We ask what biaxial strain in the (0001) plane brings the mean nearest-neighbour distance of CdCl2 (R-3m) to 2.673 Å, allowing a deviation of 0.001 Å. The answer is sought through calculations with PBE+D3(BJ) in Quantum ESPRESSO. Runs are possible at no settings other than 0, +1, +2 and +3 %, so the question can be answered only to within the spacing of this set.

Starting at 0 %, one obtains 2.657 Å. It is known that stretching a crystal usually moves its atoms apart. With the current value too low, this fixes the side on which the search must continue, and the run with +1 % returned 2.665 Å. A straight line through the last two runs reaches the target at about +2.0 %. The nearest available setting is +2 %, which gives 2.673 Å. That is close enough to 2.673 Å, so no further run is needed.